### Share of Ge replaced by C as a means of setting the volume per atom of Ge (diamond)

For Ge (diamond), the question is which share of Ge replaced by C brings the volume per atom to 21.75 Å³, within 0.90 Å³. This is answered by calculations with GFN1-xTB in tblite 0.8.0. Runs are limited to 0, 12.5, 50, 75 and 100 %, and no intermediate settings are available.

A first calculation is made at 75 % and gives 8.62 Å³.

Because this is below the target and one run cannot show the trend, a second run at 12.5 % is needed. It yields 21.26 Å³. This agrees with the target of 21.75 Å³ within the tolerance, and the search ends after two runs.